At which biaxial strain in the (0001) plane would the volume per atom of GaN (wurtzite) come to 11.8 Å³, within 0.1 Å³? This was determined by PBEsol calculations in SIESTA 5.4.2. Runs were possible only at the following settings: -0.75, 0, +0.75 and +1.5 %.

A first calculation was made at 0 %. The result was 11.5 Å³. The run left the value too low. As stretching a crystal usually gives it more volume, the setting was moved to +0.75 %, and the result was 11.6 Å³. The direction was right but the distance too short, so +1.5 % was tried next and gave 11.8 Å³. With the result within the tolerance around the target of 11.8 Å³, the search was complete after three runs.